Matching a set mean nearest-neighbour distance for Zr3HfO8 (P-4m2) by varying the strain along [110] under uniaxial stress

This entry records a search for the strain along [110] under uniaxial stress that brings the mean nearest-neighbour distance of Zr3HfO8 (P-4m2) to 2.059 Å, with a tolerance of 0.001 Å. Each run uses PBEsol in Quantum ESPRESSO. Results can only be obtained for -3, -2, -1 and 0 %.

Starting at −2 %, the result is 2.064 Å. At this stage the result is too high. It is known that stretching a crystal usually moves its atoms apart, so the search moved to −3 %, which gave 2.059 Å. As this is within the tolerance around the target, the search ends.